To find the biaxial strain in the (100) plane giving TaNb5N6 (Pmm2) an in-plane stress of −4.1 GPa (tolerance 0.7 GPa), a series of PBEsol calculations was carried out in GPAW. Calculations are available only at -1, -0.5, +0.5 and +1 %.

A first run at +1 % yields 7.0 GPa. At this stage the result is too high. It is known that more stretching needs more tensile stress, so the search moved to +0.5 %, which gave 3.3 GPa. On a linear estimate from the two latest runs, the target lies near −0.50 %. The nearest setting is −0.5 %, giving −3.9 GPa. The result is within the tolerance, and no further runs are needed.